# Finding a crystal with a given maximum atomic spin moment among films that contain palladium

Which of 12 films that contain palladium has a maximum atomic spin moment of 3.54 μB, within 0.10 μB? The maximum atomic spin moment is calculated for one candidate at a time, with PBE in SIESTA. All structures had been relaxed with PBEsol first. That is a different method from the one used here.

We already have the density of states near the Fermi level of each candidate from earlier calculations. They are listed below.

```
candidate      crystal structure                    film  DOS within 0.2 eV of the Fermi level (states/eV per atom)
Ni6AuPd(110)                   –  8 Å, Au at the surface                                                       1.62
CoNiPd(110)                 I4mm                   5.5 Å                                                       1.35
CoPd(10-10)                 R-3m                   6.1 Å                                                       1.19
Ni3PdPt(100)                   –  7 Å, Pt at the surface                                                       1.69
InNi6Pd(110)                   –  8 Å, In at the surface                                                       1.51
Ni6PdPt(110)                   –  8 Å, Pt at the surface                                                       1.70
Mn2NiPd(110)                   –  8 Å, Mn at the surface                                                       0.54
MnCoNiPd(110)                  –  8 Å, Co at the surface                                                       1.05
Co3Pd2(110)               I4/mmm                   5.5 Å                                                       1.17
NiAuPd2(110)                   –  8 Å, Au at the surface                                                       1.35
Ni3Pd2(001)                    –  9 Å, Pd at the surface                                                       1.49
Mn2Ni3Pd(100)                  –  8 Å, Mn at the surface                                                       0.86
```

We choose by density of states near the Fermi level. For films that contain palladium, a higher density of states near the Fermi level has mostly gone with a smaller maximum atomic spin moment.

Start with Ni6PdPt(110). The result is 0.77 μB. Too low. Next is Mn2Ni3Pd(100), whose density of states near the Fermi level is lower (0.86 states/eV per atom). The result is 4.01 μB. A straight line through the last two results puts the target at a density of states near the Fermi level of about 0.98 states/eV per atom. Of those left, MnCoNiPd(110) comes nearest, with 1.05 states/eV per atom. It gives 3.51 μB. This crystal fits. The search stops here.